Matching a prescribed formation energy within a set of crystals of space group Cm

This section seeks, among 14 crystals of space group Cm, one whose formation energy is −0.72 eV/atom within 0.05 eV/atom. Each candidate is calculated in turn with MACE-MPA-0+D3(BJ) in MACE 0.3.16. From earlier calculations, the volume per atom is available for every candidate. These values appear in the table that follows.

| candidate | volume per atom (Å³) |
|---|---|
| Ga5InP6 | 21.22 |
| Sn4Se5S3 | 24.31 |
| Ga6Sb3As2P | 25.23 |
| Ga2In4Sb3P3 | 27.78 |
| AlGaIn8Sb10 | 33.44 |
| WMo3SeS7 | 18.10 |
| In8AsP7 | 26.25 |
| Hg7Te5S2 | 32.50 |
| Al4Ga4PN7 | 11.95 |
| YSc4In2N7 | 12.06 |
| InSb3Te5Se | 30.87 |
| WSeS | 19.02 |
| WMo3Se6S2 | 19.87 |
| ZrHf2Se4S2 | 23.27 |

For crystals of space group Cm, earlier results indicate that a larger volume per atom usually comes with a higher formation energy. The search uses this as a guide.

For Ga6Sb3As2P, the first candidate, the formation energy comes out as −0.19 eV/atom.

Since the value is too high, a crystal with a smaller volume per atom is chosen next. This is WMo3SeS7, with 18.10 Å³, and it gives −0.94 eV/atom.

A straight line through the last two results puts the target at a volume per atom of about 20.19 Å³. Of the candidates left, WMo3Se6S2 comes nearest at 19.87 Å³, and it gives −0.74 eV/atom.

This crystal is therefore the one that was sought.